## Searching over the strain along [0001] under uniaxial stress for a target minimum direct gap in YGe2SbTe5 (P3m1)

We look for the strain along [0001] under uniaxial stress that brings the minimum direct gap of YGe2SbTe5 (P3m1) to 0.531 eV, with a tolerance of 0.006 eV, using LDA calculations in CP2K. The runs are restricted to 0, +0.8, +1.6 and +2.4 %, and no other settings can be used.

At 0 %, the first calculation gives 0.413 eV. At the extreme setting the value is too low. With no setting further out to try, the search has to continue on the opposite side, and +1.6 % is the next candidate. Its result is 0.492 eV.

A straight line through the last two runs reaches the target at about +2.39 %. The nearest available setting is +2.4 %, which gives 0.528 eV. As this falls within the tolerance, we stop the search, having made three runs in total.